A target change in volume per atom among lanthanum-doped crystals

Which of the 10 lanthanum-doped crystals has a change in volume per atom of −1.714 %, within 0.200 %? We calculate the change in volume per atom of one candidate after another with PBEsol in VASP.

The following table gives the distance to the site's neighbours of every candidate, as found in earlier calculations.

```
candidate,crystal structure,defect,mean distance to neighbours (Å)
GdBi2IO4,P4/mmm,"La-doped, cell of 32 atoms",2.48
ZrHf2TiO8,I-4,"La-doped, cell of 48 atoms",2.34
HfSiC2,R3m,"La-doped, cell of 28 atoms",2.37
SrSi2,I4_1/amd,"La-doped, cell of 30 atoms",3.24
Sr2ZrHfO6,I4/m,"La-doped, cell of 30 atoms",2.68
TiPtSn,half-Heusler,"La-doped, cell of 24 atoms",2.82
Ba3Si4,P4_2/mnm,"La-doped, cell of 28 atoms",3.21
BaMn2Sb2,I4/mmm,"La-doped, cell of 25 atoms",3.46
ThB6,Pm-3m,"La-doped, cell of 28 atoms",3.01
SrPd5,P6/mmm,"La-doped, cell of 36 atoms",3.31
```

For lanthanum-doped crystals, earlier results indicate that the distance to the site's neighbours and the change in volume per atom mostly move in opposite directions, with a larger distance to the site's neighbours going with a smaller change in volume per atom. We let this guide the search.

La-doped GdBi2IO4 is calculated first, and its change in volume per atom is 1.098 %. The value is too high. A larger distance to the site's neighbours should help, so we take La-doped ThB6, whose distance to the site's neighbours is 3.01 Å, and obtain 0.700 %. Since the result is above the target, we turn to a crystal with a larger distance to the site's neighbours, namely La-doped BaMn2Sb2 (3.46 Å). It gives −2.754 %. The linear estimate from the last two results is a distance to the site's neighbours of roughly 3.32 Å. Among those left, La-doped SrPd5, at 3.31 Å, is nearest, and its calculation gives −0.119 %. After four runs, the search stops without finding the crystal it was meant to find. The rule behind the search and the values obtained so far place the wanted distance to the site's neighbours between 3.31 Å and 3.46 Å, but no remaining candidate has a distance to the site's neighbours in that range. Of the crystals computed, La-doped BaMn2Sb2 came closest, with −2.754 %.